For WMoN2 (Pmm2), the density depends on the biaxial strain in the (010) plane. Using LDA in Quantum ESPRESSO 7.5, we search for the biaxial strain in the (010) plane that gives 12.897 g/cm³, within 0.020 g/cm³. Consider only -1, -0.5, 0, +0.5 and +1 %, since runs at any other setting are not possible here.

A first calculation at 0 % gives 12.993 g/cm³.

The current result is too high. It is known that stretching a crystal usually lowers its density. The search therefore moves to +1 %, which gives 12.827 g/cm³.

A linear estimate based on the last two runs gives about +0.58 %. At +0.5 %, the nearest available setting, the result is 12.911 g/cm³.

This lies within the tolerance, and the search ends.

The runs described above are listed below in the order in which they were made.

```json
[
  {"strain (%)": 0, "density (g/cm³)": 12.993},
  {"strain (%)": 1, "density (g/cm³)": 12.827},
  {"strain (%)": 0.5, "density (g/cm³)": 12.911}
]
```